Tuning the mean nearest-neighbour distance of NbAlAs2Cl2 (P2/m) by pressure

To find the pressure giving NbAlAs2Cl2 (P2/m) a mean nearest-neighbour distance of 2.511 Å (tolerance 0.002 Å), a series of PBE+D3(BJ) calculations was run in VASP. Runs are limited to 0, 2, 4 and 8 GPa.

The first run, at 0 GPa, gives 2.533 Å. The last value is too high. Because pressure usually brings the atoms closer together, the search moves to 2 GPa. The result there is 2.523 Å.

The linear estimate is 4.4 GPa. The next run is therefore at 4 GPa, and it gives 2.510 Å. The deviation from the target is within the tolerance, which ends the search.

The following table lists all runs in chronological order.

```
pressure (GPa)  mean nearest-neighbour distance (Å)
0                                             2.533
2                                             2.523
4                                             2.510
```